# How the thickness of a hydrogen-capped film with (11-20) faces sets the minimum direct gap of SiGe3 (R3m)

The question here is at which thickness of a hydrogen-capped film with (11-20) faces the minimum direct gap of SiGe3 (R3m) comes to 1.402 eV, to within 0.060 eV. Calculations with r2SCAN in VASP are used to find it. Keep in mind that runs are possible at 4, 6, 7.9 and 9.9 Å and at no other settings.

Our starting point is 6 Å. There the result is 1.734 eV. We are too high so far, but one point alone does not show the direction. A run at 9.9 Å gives 1.259 eV. The runs at 6 Å and 9.9 Å lie on either side of the target, so we try 7.9 Å in between and obtain 1.432 eV. The result is within the tolerance of the target value, so no further runs are needed. In total the search took three runs.